**Selection of films with (010) faces by ionisation energy**

Among 11 films with (010) faces, one is sought whose ionisation energy lies within 0.2 eV of 7.0 eV. Candidates are calculated one after the other, using HSE06@PBE in GPAW. The geometries used here come from an earlier relaxation with PBEsol. The band gaps of the candidates come from earlier calculations. They are as follows.

```
candidate	crystal structure	film	band gap (eV)
TaInO4(010)	P2/c	5.8 Å	4.6
Zn2CdHgS4(010)	Cm	3.9 Å	3.5
GeSnTe2(010)	Cm	8.6 Å	0.8
AlGa2Sb3(010)	Imm2	19.5 Å	1.0
Ge2PNO(010)	Cc	9.3 Å	2.1
Li2TaNbO6(010)	Amm2	6.6 Å	6.0
Li2ZnGeO4(010)	C2/m	5.8 Å	4.5
Li3AuS2(010)	Ibam	11.2 Å	2.8
Al2GaIn2P5(010)	Cm	4.0 Å	2.7
BaSrI2F2(010)	P2_1/m	9.1 Å	5.2
MgZn2CdO4(010)	Cm	6.7 Å	3.0
```

The choice is guided by earlier results for films with (010) faces. In these, a larger band gap mostly comes with a higher ionisation energy.

Ge2PNO(010) is calculated first. It gives 6.2 eV. The result is below the target. The next candidate should have a larger band gap. MgZn2CdO4(010), at 3.0 eV, gives 7.1 eV. The search ends with this crystal, after two runs. Its result is within the tolerance.